### A search for a target density of Zn5TeSe2S2 (R3m) by adjusting the biaxial strain in the (10-10) plane

At which biaxial strain in the (10-10) plane does the density of Zn5TeSe2S2 (R3m) come to 4.83 g/cm³, within 0.01 g/cm³? This is answered with calculations using PET-MAD-S 1.6 in UPET. The choice is limited to 0, +0.8, +1.6 and +2.4 %, because runs were possible only at these settings.

The first run, at 0 %, gives 4.98 g/cm³. Up to this point the value was too high. It is known that stretching a crystal usually lowers its density, so the search moved to +0.8 % and obtained 4.93 g/cm³.

A linear estimate based on the last two runs points to about +2.40 %. We therefore run at +2.4 %, the closest available setting, and obtain 4.83 g/cm³. The difference from the target is within the tolerance, and the search was complete after three runs.

For reference, the runs above are listed in the table below in the order they were performed.

| strain (%) | density (g/cm³) |
|---|---|
| 0 | 4.98 |
| 0.8 | 4.93 |
| 2.4 | 4.83 |